**The thickness of a film with (001) faces at which CoNi2Si6 (Immm) attains a chosen surface energy**

For CoNi2Si6 (Immm), we searched for the thickness of a film with (001) faces that brings the surface energy to 1.553 J/m², allowing a deviation of 0.002 J/m², using PBEsol as implemented in VASP. Runs are available at 5.7, 11.3, 17 and 22.6 Å and at no other settings.

A first run at 17 Å returns 1.558 J/m². The value lies above the target. With only one point we cannot tell the direction, so we tried 5.7 Å next and obtained 1.725 J/m².

The last step went the wrong way, so the next run is on the other side, at 22.6 Å. It gives 1.554 J/m². This meets the target of 1.553 J/m² within the tolerance, which concludes the search.